The aim here is to find the biaxial strain in the (100) plane at which W4Se5S3 (Cm) has a mean nearest-neighbour distance of 2.4603 Å, within 0.0009 Å. The calculations use CHGNet 0.3.0+D3(BJ) in the chgnet package. The available runs cover -1.5, -0.75, 0, +0.75 and +1.5 %, and nothing in between or beyond.

Starting at +0.75 %, we get 2.4688 Å.

The value so far is too high. Since stretching a crystal usually moves its atoms apart, the next setting to try is -0.75 %, which gives 2.4606 Å.

It is within the tolerance, so the search is done after two runs.